The aim is to identify which of 8 crystals of space group C222 has a density of 2.3 g/cm³, within 0.1 g/cm³. The density is calculated for one candidate at a time with PET-OMAD-S in UPET 0.3.1. For guidance, the mean atomic mass of every candidate, known in advance, is tabulated below.

| candidate | mean atomic mass (u) |
|---|---|
| AuPdPb8 | 196.1 |
| Y2FeCo3B4 | 45.4 |
| Ti2WMoSi8 | 50.0 |
| HfV2Si6 | 49.9 |
| TiSi2O6 | 22.2 |
| Ta2NbSi6 | 69.3 |
| HfTa2Si6 | 78.8 |
| HfNb2Si6 | 59.2 |

Earlier results for crystals of space group C222 show that those with a higher mean atomic mass mostly have a higher density. This is used to guide the choice of candidates. HfTa2Si6 was calculated first and yielded 8.9 g/cm³. To bring the value down, the search moved to a lower mean atomic mass: Y2FeCo3B4, with 45.4 u, gave 6.5 g/cm³. As the last result is too high, TiSi2O6, with a lower mean atomic mass (22.2 u), was calculated next and gave 2.3 g/cm³. The result lies within the tolerance, and the crystal is taken as the one that was looked for.